**Finding the pressure at which AlS (P6_3/mmc) has the desired volume per atom**

The aim is to find the pressure at which the volume per atom of AlS (P6_3/mmc) comes to 20.28 Å³, within 0.20 Å³. Calculations with rVV10 in Quantum ESPRESSO are used for this. The available settings are limited to 0, 1.5, 3 and 6 GPa, and no runs can be made at other values.

The first run, at 0 GPa, gives 22.30 Å³.
The value obtained is too high. Physically, pressure lowers the volume per atom. The search accordingly proceeds to 1.5 GPa, with a result of 21.44 Å³.
The last two runs, joined by a straight line, point to about 3.5 GPa. At 3 GPa, the nearest setting available, the result is 20.80 Å³.
The change was in the right direction but too small. A run further on, at 6 GPa, gives 19.83 Å³.
Neither 3 GPa nor 6 GPa gives a result within the tolerance, although the target of 20.28 Å³ lies between them and no setting exists between the two. Of these, 6 GPa is closer, with 19.83 Å³. By a straight line between the two results, the target would be reached at about 4.6 GPa.